The task is to determine the strain along [010] under uniaxial stress that brings the transverse strain of TiTa2VC4 (C2/m) to 0.6 % ± 0.1 %, by calculations with PBE in CP2K. Results can be obtained at -2.4, -1.2, +1.2 and +2.4 %, but not at intermediate settings.

The search begins at +1.2 %, which gives -0.3 %. It is established that a crystal that is stretched in one direction usually shrinks across it. With the value so far too low, the search continues at -2.4 %. The result is 0.6 %. This is within the tolerance, and the search ends.